Which of 12 crystals that contain oxygen has a band gap of 2.238 eV, within 0.100 eV? The band gap is calculated with LDA in VASP, one candidate at a time.

Known values of the formation energy, from previous calculations, for all candidates:

```
candidate   structure  formation energy (eV/atom)
VRuO4          P2_1/c                       -1.96
TaInPb2O6      P4/mmm                       -2.12
CaCo2O4        spinel                       -1.94
LiLaP2O7        I-4m2                       -2.57
NaLaZr2O6       Fm-3m                       -3.42
NaTaO3         P4/mbm                       -2.99
BaSrHfTiO6       Pmm2                       -3.66
TiZnWO6            Cm                       -2.58
ZrHfO4          P-4m2                       -3.93
BaLaFe2O6       Fm-3m                       -2.56
Sr2ZrPbO6      P4/mmm                       -2.83
Ti2SnPb3O9       Cmmm                       -2.35
```

Earlier results for crystals that contain oxygen show that those with a higher formation energy mostly have a smaller band gap. This guides the choice of candidates.

Run 1: TiZnWO6, with a band gap of 2.591 eV.

Above target, so the next candidate is Ti2SnPb3O9, with a higher formation energy of -2.35 eV/atom. It gives 2.259 eV.

The crystal meets the criterion, so no further candidate is needed. Total: two runs.